Here we search 13 crystals of three elements for one with a volume per atom of 17.10 Å³, with a tolerance of 0.50 Å³. Each step is a PET-OMat-S+D3(BJ) calculation in UPET 0.3.1 for a single candidate. Before starting, it helps to list what we already know: the mean atomic mass of every candidate.

```json
[
  {"candidate": "ZrSiC2", "structure": "P3m1", "mean atomic mass (u)": 35.83},
  {"candidate": "Zn7Se3S4", "structure": "R3m", "mean atomic mass (u)": 58.77},
  {"candidate": "Mo2TeS3", "structure": "P3m1", "mean atomic mass (u)": 69.28},
  {"candidate": "ZrTiO4", "structure": "I-4m2", "mean atomic mass (u)": 33.85},
  {"candidate": "WTeS", "structure": "C2/m", "mean atomic mass (u)": 114.50},
  {"candidate": "GaIn2Se3", "structure": "Cm", "mean atomic mass (u)": 89.38},
  {"candidate": "AlIn5N6", "structure": "P-6m2", "mean atomic mass (u)": 57.09},
  {"candidate": "In4AsP3", "structure": "P-43m", "mean atomic mass (u)": 78.39},
  {"candidate": "ScCuS2", "structure": "P3m1", "mean atomic mass (u)": 43.16},
  {"candidate": "Bi2S2O", "structure": "P4/nmm", "mean atomic mass (u)": 99.62},
  {"candidate": "CuBS2", "structure": "I-42d", "mean atomic mass (u)": 34.62},
  {"candidate": "In5As2P3", "structure": "R3m", "mean atomic mass (u)": 81.69},
  {"candidate": "NbAsP", "structure": "C2/m", "mean atomic mass (u)": 66.27}
]
```

Among crystals of three elements, earlier results show that the volume per atom is mostly larger when the mean atomic mass is higher. This guides our choice of candidate.

First up is Mo2TeS3, for which we obtain 18.91 Å³. We are above the target, so we go to Zn7Se3S4, whose mean atomic mass of 58.77 u is lower. This gives 20.79 Å³. With Zn7Se3S4, the search moved away from the target despite the rule of thumb. The mean atomic mass does not decide everything, and we continue. To bring the value down toward the target, we try ScCuS2, with a lower mean atomic mass of 43.16 u. The result is 17.57 Å³. This lies within the tolerance, so the search ends with this crystal.